Target: a formation energy of -2.51 eV/atom, within 0.10 eV/atom. Candidates: 13 crystals of three elements. Method: PBE+U in VASP, one candidate per run. Candidates, with their mean atomic mass as already known:

| candidate | structure | mean atomic mass (u) |
|---|---|---|
| MnGeO3 | R-3 | 35 |
| NdCoO3 | Pnma | 50 |
| Gd3IrRu | P6_3/m | 153 |
| Gd2HfCu9 | R-3m | 89 |
| Gd12Co6Pb | Im-3 | 129 |
| Fe2Pb3O8 | C2 | 66 |
| CaNi2F8 | I422 | 28 |
| Gd4Ni13C4 | Cmmm | 69 |
| ScNi2O4 | P-1 | 32 |
| V3FeO7 | R-3 | 29 |
| Eu6Mg23B | Fm-3m | 49 |
| Gd8Al3Co | P6_3mc | 116 |
| Eu3In4Ir4 | I-43m | 153 |

Previous results on crystals of three elements indicate that the formation energy is mostly higher when the mean atomic mass is higher. This trend directs the search. For V3FeO7, the first candidate, the formation energy is -2.22 eV/atom. Since the value is above the target, the search moves to a lower mean atomic mass. CaNi2F8, at 28 u, yields -2.45 eV/atom. The search ends with this crystal.